**Matching a target transverse speed of sound within crystals that contain platinum**

Among 12 crystals that contain platinum, we searched for one with a transverse speed of sound of 1.50 km/s, within 0.06 km/s, calculating the transverse speed of sound with PET-OMAD-S in UPET 0.3.1 for one candidate at a time.

Earlier calculations had provided the mean nearest-neighbour distance for every candidate, as summarised in the following table.

| candidate | structure | mean nearest-neighbour distance (Å) |
|---|---|---|
| VPt | Pmma | 2.650 |
| Pt6BiSb | I4mm | 2.778 |
| Nb6AuPt | Pm-3 | 2.634 |
| PtSn2 | fluorite | 2.793 |
| LaYPt4Si4 | Cmmm | 2.574 |
| PdPt2IrSi4 | Pm | 2.407 |
| PtSi | Pnma | 2.417 |
| SrPt2Si | P6_222 | 2.548 |
| GaPt6Pb | P4/mmm | 2.748 |
| TiPtGe | half-Heusler | 2.562 |
| Pt6Si2Ge | Cmcm | 2.464 |
| Au3Pt | Cu3Au type | 2.850 |

The selection relied on a trend observed earlier for crystals that contain platinum: where the mean nearest-neighbour distance was larger, the transverse speed of sound was mostly lower.

We began with Au3Pt, which gave 1.18 km/s.

The result fell short of the target, so a candidate with a smaller mean nearest-neighbour distance was calculated next. For GaPt6Pb, with 2.748 Å, the result was 1.65 km/s.

The last two results, joined by a straight line, pointed to a mean nearest-neighbour distance of about 2.781 Å. Among those left, Pt6BiSb was closest at 2.778 Å, and it gave 1.52 km/s.

This crystal was therefore identified as the one sought, and the search ended after three runs.